I want to find the biaxial strain in the (110) plane at which MoSiGe (I4mm) has a volume per atom of 15.04 Å³, within 0.06 Å³. For this I use MACE-MPA-0 in MACE 0.3.16. I can only run the calculation at -2.4, -1.2, 0, +1.2 and +2.4 %, so I will restrict the search to these settings.

At -1.2 % I obtain 14.19 Å³. The value so far is too low. Since stretching a crystal usually gives it more volume, I move to +1.2 %, which gives 14.77 Å³. From a straight line through the two latest points I estimate about +2.3 %. So I run at +2.4 %, the nearest setting available, and find 15.07 Å³. That is within the tolerance, so I stop here.

The table below lists all the runs I have just described, in the order in which I made them.

```
strain (%)  volume per atom (Å³)
-1.2                       14.19
1.2                        14.77
2.4                        15.07
```